### Adjusting pressure in NaScHf2O6 (I-42m) until the minimum direct gap matches the target

I am searching for the pressure that brings the minimum direct gap of NaScHf2O6 (I-42m) to 6.09 eV, within 0.01 eV. Each run is a GLLB-SC calculation in GPAW. Geometries: relaxed earlier with PBE, then kept fixed for these calculations. I can only run the calculations at 0, 4, 8 and 16 GPa.

I started at 8 GPa and got 6.27 eV. Above target. One run is not enough to choose a direction, so next is 4 GPa, giving 6.21 eV. A straight line through the last two runs reaches the target at about -4.0 GPa. The nearest setting available is 0 GPa, which gives 6.09 eV. Good enough: the result is within tolerance, and I made three runs in total.

I list every run so far below, in the order in which it was made.

| pressure (GPa) | minimum direct gap (eV) |
|---|---|
| 8 | 6.27 |
| 4 | 6.21 |
| 0 | 6.09 |